# Looking through films with (100) faces that contain oxygen for a given ionisation energy

I used PBE in VASP to find which of 11 films with (100) faces that contain oxygen reaches an ionisation energy of 6.92 eV. The tolerance was 0.20 eV, and each run covered one candidate. From earlier calculations we have the band gap for each candidate:

```
candidate          crystal structure                    film  band gap (eV)
K4I2O(100)                    I4/mmm                   5.4 Å            1.4
MgSiO3(100)                     C2/m                  18.8 Å            4.4
SiGeO4(100)                     Cmmm                   9.2 Å            2.3
Cs3Na6B3S2O7(100)                  –   9 Å, S at the surface            1.6
MgZn3Cd2O6(100)                   C2                  15.2 Å            0.9
TaVO5(100)                    Pmn2_1                   5.6 Å            1.5
TiWO5(100)                    Pmn2_1                   3.8 Å            2.7
LiLaTiO4(100)                 P4/nmm                   5.6 Å            1.9
NaLaTi2O6(100)                 I-42m                  10.9 Å            2.5
HfO2(100)                     Pca2_1                  10.6 Å            4.1
Zr3Hf2O10(100)                     –  9 Å, Hf at the surface            3.1
```

I went by a trend seen in earlier results for films with (100) faces that contain oxygen. Those with a larger band gap mostly have a higher ionisation energy.

I started with Zr3Hf2O10(100), which gives 5.16 eV. Too low, so I picked MgSiO3(100), whose band gap is larger at 4.4 eV. Its result is 7.71 eV. A straight line through the last two results puts the target at a band gap of about 4.0 eV. HfO2(100) comes nearest among those left, at 4.1 eV. It gives 7.03 eV. So this is the crystal that meets 6.92 eV.